Tuning the transverse strain of Pt2Si (I4/mmm) by varying the strain along [110] under uniaxial stress

At which strain along [110] under uniaxial stress does the transverse strain of Pt2Si (I4/mmm) reach -0.601 %, within 0.060 %? Answered by r2SCAN calculations in VASP. Choice of setting is restricted to -2, -1, +1 and +2 %.

Beginning at -2 %: 0.564 %. A crystal that is stretched in one direction usually shrinks across it. With the value too high, this points to +1 %, which gives -0.286 %. A straight line through the last two runs reaches the target near +2.1 %. The nearest available setting is +2 %, which gives -0.597 %. That meets the target of -0.601 % within tolerance after three runs. Search complete.

The runs are collected in the table below, earliest first.

```
strain (%)  transverse strain (%)
-2                          0.564
1                          -0.286
2                          -0.597
```